# Worked example: choosing among crystals of space group C2/m by maximum zone-centre phonon frequency without LO shift

Consider 9 crystals of space group C2/m. Using MACE-MPA-0 in MACE 0.3.16, we calculate the maximum zone-centre phonon frequency without LO shift candidate by candidate until one reaches 157 cm⁻¹ within 20 cm⁻¹. Earlier calculations give the volume per atom of each candidate, as listed in the table below.

```
candidate,volume per atom (Å³)
Mn3NiTe4,22.0
Sc5AlN6,11.0
ZrHfCo4Si4,13.5
YAlSi2O7,11.3
Bi4TeSeO4,19.8
Cu5Pt,12.7
NbWGe4,16.0
Y2ScAu3O6,16.2
GaInCu2O4,12.9
```

Earlier results for crystals of space group C2/m show that volume per atom and maximum zone-centre phonon frequency without LO shift mostly move in opposite directions, so that a larger volume per atom tends to go with a smaller value of maximum zone-centre phonon frequency without LO shift. We use this to guide the choice among the candidates. Beginning with Y2ScAu3O6, we find 604 cm⁻¹. We are above the target and therefore move to a larger volume per atom. For Mn3NiTe4, at 22.0 Å³, we find 152 cm⁻¹. This time we obtain 152 cm⁻¹ for Mn3NiTe4, which meets the target after two runs.